## Young's modulus of crystals that contain copper: search for a target value

Among 13 crystals that contain copper, one with a Young's modulus of 71 GPa, within 4 GPa, was sought. Each candidate was calculated in turn with EAM in LAMMPS. Earlier calculations had already given the mean nearest-neighbour distance of every candidate. These values are listed below.

| candidate | structure | mean nearest-neighbour distance (Å) |
|---|---|---|
| TaCuAgPt | Pmmm | 2.73 |
| Co2Cu3 | Immm | 2.50 |
| FeCu | R-3m | 2.55 |
| Ni3CuAg2 | P3m1 | 2.59 |
| CoNi2Cu | Pmm2 | 2.49 |
| CuAgPd2 | C2/m | 2.71 |
| Ti7CoCu8 | Pmm2 | 2.59 |
| Al3Cu4 | R-3m | 2.62 |
| Co5Cu3 | R-3m | 2.52 |
| Ti2Cu3Ag | P3m1 | 2.68 |
| CoNi2Cu2 | R-3m | 2.50 |
| Ti2Al3Cu | Cm | 2.77 |
| Co6Ni5Cu | P3m1 | 2.50 |

Among crystals that contain copper, earlier results had shown that the Young's modulus was mostly lower where the mean nearest-neighbour distance was larger. The candidates were picked with this in mind.

1. The first candidate was Ni3CuAg2, with a Young's modulus of 90 GPa.
2. Being too high, the result pointed to a larger mean nearest-neighbour distance. Al3Cu4 (2.62 Å) was calculated next and gave 69 GPa.

Target met: Al3Cu4, with 69 GPa, after two runs.